**The volume per atom of crystals that contain tin and the choice of a candidate**

Here the task is to find, among 10 crystals that contain tin, a crystal with a volume per atom of 16.20 Å³, within 0.50 Å³. The volume per atom is calculated in VASP 6.6.1 with rVV10, candidate by candidate.

The search can draw on the mean atomic mass of each candidate, already known and given in the table below.

| candidate | mean atomic mass (u) |
|---|---|
| SiGe2Sn (P-4m2) | 73.0 |
| SnS2 (P6_3mc) | 60.9 |
| Ca2TiSnO6 (P4mm) | 34.3 |
| MgCd3Sn2O6 (P4mm) | 57.9 |
| GeSnF4 (P2_1) | 44.6 |
| HgSnTeSe (R3m) | 131.5 |
| SnS2 (R-3m) | 60.9 |
| MoSnSeS3 (P3m1) | 65.0 |
| SnTe (Pnma) | 123.2 |
| GeSnSeS (Pmc2_1) | 75.6 |

Earlier results for crystals that contain tin show that those with a higher mean atomic mass mostly have a larger volume per atom. This relation guides the choice among the candidates.

The search starts with SnS2 (P6_3mc), which gives 23.64 Å³. To bring the value down, a crystal with a lower mean atomic mass is needed. Ca2TiSnO6, with 34.3 u, gives 13.65 Å³. By a linear estimate, a mean atomic mass of about 41.1 u should meet the target. Among the remaining crystals, GeSnF4 lies nearest with 44.6 u. Its result is 16.20 Å³. After three runs, GeSnF4 is found to meet the target, with 16.20 Å³.